Tuning the density of MgSeO4 (Cmcm) by biaxial strain in the (001) plane

The aim here is to find the biaxial strain in the (001) plane at which MgSeO4 (Cmcm) has a density of 3.563 g/cm³, to within 0.010 g/cm³. The runs were done with PBE in GPAW 26.7.0. Calculations are available only at the following settings: -1.5, 0, +1.5 and +3 %.

The first run, at 0 %, gives 3.628 g/cm³. The value so far is too high. Since stretching a crystal usually lowers its density, the next setting to try is +1.5 %, which gives 3.558 g/cm³. The search is finished: the result lies within the tolerance, reached in two runs. Interpolation between the runs gives about +1.39 % as the setting for exactly 3.563 g/cm³.